Share of La replaced by Y as a means of setting the volume per atom of La3NbO7 (Cmcm)

This entry records the search for the share of La replaced by Y at which the volume per atom of La3NbO7 (Cmcm) reaches 14.26 Å³, within 0.09 Å³. Each run is an LDA calculation performed in GPAW 26.7.0. Calculations are available only at the following settings: 0, 33.3, 50, 83.3 and 100 %.

At 33.3 %, the initial calculation yields 13.55 Å³. As the result falls short of the target and the direction of change is not yet known, a further run follows at 83.3 %, giving 12.63 Å³. The direction of the last step was wrong. A run on the opposite side, at 0 %, gives 14.22 Å³. The result is within the tolerance, so no further run is needed. In total, three runs were made.